Here the task is to find which strain along [0001] under uniaxial stress gives CaZn2P2 (P-3m1) a volume per atom of 18.407 Å³, within 0.020 Å³, and PBEsol calculations in VASP do the work. What we have to work with is a fixed set of settings, namely -3, -2, -1 and 0 %.

Our opening run at 0 % yields 18.533 Å³. The value so far is too high, and since stretching a crystal usually gives it more volume, the next setting to try is −2 %, which gives 18.299 Å³.

A straight line through the last two runs reaches the target at about −1.1 %. The nearest setting we can use is −1 %, and it gives 18.415 Å³. This lands close enough to 18.407 Å³, so we are done after three runs.